Density of AlNiCu2 (R-3m) as a function of strain along [0001] under uniaxial stress

We determine, with PBEsol calculations in VASP, the strain along [0001] under uniaxial stress that brings the density of AlNiCu2 (R-3m) to 7.31 g/cm³ within 0.01 g/cm³. Calculations are available only at 0, +0.75, +1.5 and +2.25 %.

The search begins at 0 %, with a result of 7.39 g/cm³. So far the value is too high. The next setting, +1.5 %, is chosen on the side indicated by the fact that stretching a crystal usually lowers its density, and it gives 7.34 g/cm³. Drawing a straight line through the last two results gives about +2.40 % for the target. We use +2.25 %, the nearest available setting, and obtain 7.31 g/cm³. The target value 7.31 g/cm³ is reached within the tolerance, which ends the search.